Among 11 crystals of space group P3m1, I searched for one with a mean nearest-neighbour distance of 2.649 Å, to within 0.030 Å, calculating candidates one by one with MACE-MPA-0 in MACE 0.3.16.

For each candidate the table gives the known mean atomic mass.

```
candidate	mean atomic mass (u)
VMnAsP	52.94
Ir3Ru7	128.42
NiCuRu2	81.09
Zn2BeSeS2	47.14
CrCoAsP	54.21
AlIn2Sb3	103.65
ScAl3In2N6	36.63
CoNiMo2	77.38
LiCuO2	25.62
B3SbAs2	50.67
CoPtSi	94.03
```

Earlier results for crystals of space group P3m1 show that those with a higher mean atomic mass mostly have a larger mean nearest-neighbour distance. I use this to guide the choice.

The first run, on Zn2BeSeS2, gives 2.254 Å.

To bring the value up I go to a higher mean atomic mass: CoPtSi at 94.03 u gives 2.337 Å.

The result is too low. Next is Ir3Ru7, whose mean atomic mass is higher at 128.42 u, and it gives 2.657 Å.

This crystal meets the target within the tolerance, and I stopped after three runs.